### Finding the share of Pb replaced by Ir that gives PbS (rock salt) a chosen lattice parameter a

The task is to find the share of Pb replaced by Ir at which the lattice parameter a of PbS (rock salt) reaches 5.79 Å, within 0.01 Å. We answer this with PBEsol calculations in the unnamed code. Runs are limited to 0, 3.7, 6.25 and 12.5 %, and no other setting can be chosen.

The first run, at 0 %, gives 5.90 Å. With the first result too high and the first setting already at the edge of the range, there is only one direction left to search. Running 3.7 % next gives 5.87 Å. Fitting a straight line to the last two runs places the target at about 13.6 %. We take 12.5 %, the nearest available setting, which yields 5.79 Å. That is close enough to 5.79 Å to fall within the tolerance, and the search stops after three runs.

For reference, all of the runs are collected here in the order they were carried out.

```
share replaced (%)  a (Å)
0                    5.90
3.7                  5.87
12.5                 5.79
```